Finding the right biaxial strain in the (001) plane for a chosen density in Re3WB8 (Imm2)

The task is to find the biaxial strain in the (001) plane at which Re3WB8 (Imm2) has a density of 12.76 g/cm³, within 0.05 g/cm³, using PET-OMAD-S calculations in UPET. The calculations can only be run at a fixed set of settings: -1.2, 0, +1.2 and +2.4 %.

A first calculation is made at +2.4 %. It returns 12.21 g/cm³. The result so far is too low, and physics points the way: stretching a crystal usually lowers its density. Moving accordingly to +1.2 % gives 12.43 g/cm³. The last step went the right way but not far enough, so the next run goes further, to 0 %. It gives 12.65 g/cm³. The direction was right but the distance was not, so -1.2 % comes next, with a result of 12.88 g/cm³. The search ends without a match. The settings -1.2 % and 0 % are neighbours, and the target of 12.76 g/cm³ lies between their results, yet neither comes within the tolerance. The closer of the two is 0 %, with 12.65 g/cm³, and a straight line between the two results reaches the target at about -0.6 %.